This protocol describes a search for the biaxial strain in the (0001) plane at which the longitudinal speed of sound of GeSiC2 (R3m) equals 8.87 km/s within 0.02 km/s. All runs use PBEsol in Quantum ESPRESSO. Each run must use one of the settings 0, +0.8, +1.6 and +2.4 %. Other settings are not available.

We start at 0 % and obtain 9.20 km/s. Because the opening run was made at an extreme setting and already gave a value that is too high, the search can only move in one direction. We continue with +0.8 %, which yields 9.10 km/s. From a linear estimate through the two most recent runs, the target should lie at about +2.64 %. The next run is at +2.4 %, the nearest available setting, and gives 8.88 km/s. With this, the target of 8.87 km/s is met within the tolerance, and the search stops.